# Screening crystals that contain germanium for a chosen band gap

Among 13 crystals that contain germanium, I searched for one with a band gap within 0.2 eV of 1.9 eV, calculating the candidates one at a time with HSE06@PBE in GPAW 26.7.0. I had relaxed the crystal structures with PBEsol before these calculations.

The known mean atomic mass of the candidates is as follows.

```
candidate              mean atomic mass (u)
Sr2HfGeO6 (Fm-3m)                     52.24
Sr6GeCO2 (Imm2)                       64.24
SiGe (C2/c)                           50.36
Mg3Si2GeP3N3 (P31m)                   28.05
Hf4SiGeN8 (C2/m)                      66.20
Cs2GePbI4Br2 (I4/mmm)                121.31
GeSn5N8 (Pm)                          55.59
GeO2 (Ima2)                           34.88
ZrSi3Ge2N8 (Pm)                       30.91
GeSn2N4 (P2_1/m)                      52.30
CaGeN2 (I-42d)                        35.18
YTaGe2O8 (I-4m2)                      45.26
ZrGeO4 (Pmn2_1)                       37.98
```

I relied on a trend seen in earlier results for crystals that contain germanium: where the mean atomic mass is higher, the band gap mostly falls.

1. For the first candidate, CaGeN2, the band gap is 4.1 eV.
2. Too high, so I looked for a higher mean atomic mass and took Sr6GeCO2 (64.24 u). The result is 1.2 eV.
3. The linear estimate from the last two results is a mean atomic mass of about 57.23 u. Among the remaining crystals, GeSn5N8 with 55.59 u is nearest, and its result is 1.4 eV.
4. The result lies below the target, so the next candidate was Sr2HfGeO6, with a lower mean atomic mass of 52.24 u. Its result is 6.5 eV.
5. Since the result is too high, the next candidate has a higher mean atomic mass. I chose GeSn2N4 (52.30 u), which gives 1.8 eV.

So this is the crystal that the search was meant to find, reached after five runs.